We sought the biaxial strain in the (010) plane at which the mean nearest-neighbour distance of CoPt3Si3Ge (Pm) reaches 2.362 Å, within 0.001 Å, using r2SCAN+rVV10 calculations in VASP. Runs can be carried out only at -2, -1, 0, +1 and +2 %, with no intermediate settings.

The first run, at 0 %, gives 2.366 Å. So far the value is too high. It is known that stretching a crystal usually moves its atoms apart, and the search therefore continues with -1 %, for which we obtain 2.361 Å. This value is within the tolerance, so the search ends after two runs.